Target: a volume per atom of 12.53 Å³ (tolerance 0.04 Å³) for Ti8Mo4CN3 (P-3m1), adjusted through the pressure. Method: MACE-MPA-0, MACE 0.3.16. Within this data set, the setting takes the values 0, 4, 8, 12 and 16 GPa only.

The initial calculation at 0 GPa yields 13.20 Å³. Because pressure lowers the volume per atom and the present value is too high, setting 8 GPa was taken next. It gave 12.72 Å³. From a straight line through the previous two runs, the target is expected at about 11.2 GPa. The next run was therefore made at 12 GPa and gives 12.50 Å³. The result agrees with the target of 12.53 Å³ within the tolerance, so no further runs were made.